Here the biaxial strain in the (111) plane serves as the setting to be tuned. The goal is a strain normal to the plane of -0.63 % for Ge (diamond), within 0.07 %, as calculated with PET-OMat-S in UPET. The calculations are available only at the following settings: -2, -1, +1 and +2 %.

At -1 %, the result is 0.32 %. The value obtained so far was too high. It is known that a crystal that is stretched in a plane usually gets thinner across it. The next run therefore used +1 %, on the side this points to. It gave -0.34 %.

A straight line through the last two runs reaches the target at about +1.9 %. The nearest available setting is +2 %, which gives -0.67 %. The result meets the target of -0.63 % within the tolerance. No further run is needed, and the search ends after three runs.